Search for a given formation energy among crystals that contain cadmium

Among 14 crystals that contain cadmium, the one sought has a formation energy of −0.243 eV/atom, allowing 0.060 eV/atom. Its formation energy is obtained candidate by candidate with r2SCAN in VASP 6.6.1. Each candidate's mean nearest-neighbour distance, taken from earlier calculations, is shown in the following table.

| candidate | mean nearest-neighbour distance (Å) |
|---|---|
| CaMg2CdTe4 (Cm) | 2.8348 |
| MgZn3Cd2O6 (Cm) | 2.0087 |
| Ga2CdGeAs4 (I-42m) | 2.4696 |
| Mg2CdGeO4 (Cm) | 2.0367 |
| Cd5Se4S (Immm) | 2.7997 |
| ScCd2 (cubic Laves) | 3.0138 |
| Cd3As2 (P4_2/nmc) | 2.6416 |
| ZnCd2Hg3Te3S3 (Cm) | 2.5428 |
| Mg2ZnCdO4 (Pmm2) | 2.1220 |
| Mg2Cd2Te3S (Pmm2) | 2.6507 |
| Zn2Cd2TeSe2S (P2) | 2.4873 |
| Cd2AsBr (P-6m2) | 2.8641 |
| Cd2Sn2TeSe2S (Pmm2) | 2.8728 |
| Zn3CdSeS3 (Amm2) | 2.3886 |

Among crystals that contain cadmium, a larger mean nearest-neighbour distance has mostly gone with a higher formation energy in earlier results, and the search uses this to choose.

A first calculation, for Mg2Cd2Te3S, yields −0.889 eV/atom. Since the result falls short of the target, ScCd2 follows, its mean nearest-neighbour distance being larger at 3.0138 Å. The result is −0.205 eV/atom. ScCd2 meets the target with −0.205 eV/atom, after two runs.